### Screening crystals that contain copper for a target elastic constant C33

This search examines 10 crystals that contain copper for an elastic constant C33 of 260 GPa, with a tolerance of 20 GPa. Each candidate is calculated individually with HSE06, using VASP 6.6.1.

For each candidate, the mean nearest-neighbour distance is available from earlier calculations. The values are as follows.

```
candidate  structure  mean nearest-neighbour distance (Å)
ScCuS2          R-3m                               2.2530
ScCuSe2         R-3m                               2.3760
Ga2CuAgO4      P-6m2                               1.9573
Y2CuAgO4       P-6m2                               2.0260
CuScO2          R-3m                               1.9083
GaCuSe2        I-42d                               2.4305
AlCuSe2        I-42d                               2.4112
Al2CuAgO4      P-6m2                               1.9191
Sc2CuAgO4      P-6m2                               1.9969
AlCuTe2        I-42d                               2.6139
```

Since earlier results for crystals that contain copper show a lower elastic constant C33 mostly where the mean nearest-neighbour distance is larger, the candidates are chosen with this in view. The first candidate is CuScO2, with a calculated elastic constant C33 of 384 GPa. As the result exceeds the target, the next candidate should have a larger mean nearest-neighbour distance. Y2CuAgO4, at 2.0260 Å, is chosen and yields 273 GPa. This crystal therefore meets the target of 260 GPa, and the search concludes after two runs.